We ask at which biaxial strain in the (0001) plane the c-axis lattice thermal conductivity at 300 K of Rb2PtC2 (P-3m1) reaches 10.74 W/(m K), within 0.40 W/(m K), and answer this with PBEsol calculations in VASP 6.6.1. It should be kept in mind that the calculations were restricted to -1.5, 0, +1.5 and +3 %.

At 0 %, the initial run returns 17.71 W/(m K). The value lies above the target. Since one run alone cannot show the direction, we try +3 % next and obtain 10.94 W/(m K). This meets the target of 10.74 W/(m K) within the tolerance, which concludes the search after two runs.